Finding a crystal with a given band gap among crystals that contain magnesium

The task: find one of 10 crystals that contain magnesium whose band gap is 1.943 eV, within 0.100 eV. We calculate candidates one by one with rSCAN in VASP. Before these calculations we relax all structures with PBE. We already know the mean atomic mass for each candidate:

| candidate | mean atomic mass (u) |
|---|---|
| MgBeTe4 (P2_1/c) | 90.6 |
| Mg2Sn3O5 (R3m) | 48.5 |
| Mg3ZnO4 (Imm2) | 25.3 |
| Mg4ZnO5 (R-3m) | 24.3 |
| MgNbOs2C4 (P4mm) | 68.2 |
| MgZn3TeSe2S (Pm) | 67.3 |
| Mg2Co2N (P4/mmm) | 36.1 |
| MgHfOs2C4 (P4mm) | 78.9 |
| MgCdSe2O8 (C2/m) | 35.2 |
| Mg2Zn3O5 (R3m) | 32.5 |

Among crystals that contain magnesium, a higher mean atomic mass mostly goes with a smaller band gap, as earlier results show. This guides our next pick. Mg4ZnO5 goes first. It gives 3.936 eV. Above the target. Next comes MgNbOs2C4, with a higher mean atomic mass of 68.2 u. It gives 0.000 eV. We draw a straight line through the last two points. It predicts the target near a mean atomic mass of 46.5 u. The closest remaining candidate is Mg2Sn3O5 (48.5 u). Its result is 0.000 eV. The result lies below the target. The next candidate needs a lower mean atomic mass. We take Mg3ZnO4 (25.3 u) and get 2.968 eV. A straight line through the two latest results points to a mean atomic mass near 33.3 u. The remaining candidate closest to this is Mg2Zn3O5 (32.5 u). The calculation yields 1.659 eV. Compare the remaining candidates with the range from 25.3 u to 32.5 u. The results so far and the search rule put the wanted mean atomic mass inside this range. No untried candidate lies inside it. The search therefore ends without a result. Of the crystals computed, Mg2Zn3O5 gives the closest value, 1.659 eV.